The task is to find the share of Sr replaced by Mg at which the volume per atom of SrO (rock salt) reaches 17.0 Å³, within 0.2 Å³. Each run is a rigid-ion Morse calculation in LAMMPS. Only the settings 0, 25, 50 and 75 % are supported for runs.

The search starts at 75 %, where the result is 12.0 Å³. With the first run at an end of the range and its value too low, only one direction is left to explore. The workflow continues with 50 %: 14.0 Å³.

The result moved toward the target but fell short, so the next run is at 0 %, further on. It gives 17.0 Å³. With this result inside the tolerance, the workflow finishes after three runs.